Calculations with PET-OMAD-S in UPET 0.3.1 are run on one candidate at a time to find which of 8 crystals with the cubic Laves structure has a density of 5.588 g/cm³, within 0.400 g/cm³.

The known mean atomic masses of the candidates are given in the table that follows.

```json
[
  {"candidate": "BaPt2", "mean atomic mass (u)": 175.8},
  {"candidate": "CsBi2", "mean atomic mass (u)": 183.6},
  {"candidate": "NbW2", "mean atomic mass (u)": 153.5},
  {"candidate": "NaZn2", "mean atomic mass (u)": 51.2},
  {"candidate": "NaHg2", "mean atomic mass (u)": 141.4},
  {"candidate": "Au2Ge", "mean atomic mass (u)": 155.5},
  {"candidate": "HfMo2", "mean atomic mass (u)": 123.5},
  {"candidate": "HfV2", "mean atomic mass (u)": 93.5}
]
```

Among crystals with the cubic Laves structure, earlier results indicate that a higher mean atomic mass mostly goes with a higher density, so the search was steered by the mean atomic mass of each candidate.

The search begins with Au2Ge, and the calculation gives 13.687 g/cm³. Being above the target, this calls for a lower mean atomic mass. The next candidate is therefore NaZn2, whose mean atomic mass of 51.2 u leads to 4.770 g/cm³. That result is too low, so the next candidate is a crystal with a higher mean atomic mass: HfV2, whose mean atomic mass is 93.5 u. It gives 9.903 g/cm³. For this search, the expected mean atomic mass lay between 51.2 u and 93.5 u, as indicated by the results so far and by the rule used to choose candidates. Since no untried candidate has a mean atomic mass in that window, the search was ended there. The closest value came from NaZn2, at 4.770 g/cm³.